This section finds the biaxial strain in the (0001) plane giving WMoSe2S2 (P-6m2) an in-plane stress of 2.735 GPa, within 0.300 GPa, using PET-OMAD-S+D3(BJ) calculations in UPET. Calculations are available only at -1, -0.5, +0.5 and +1 %.

At −1 %, the first calculation yields −2.875 GPa. +0.5 % is chosen next. The value so far is too low, and more stretching needs more tensile stress. The run with +0.5 % gives 1.396 GPa.

Fitting a straight line to the last two results puts the target near +0.97 %. The run at +1 %, the closest available setting, gives 2.713 GPa. This is within the tolerance, and the search ends.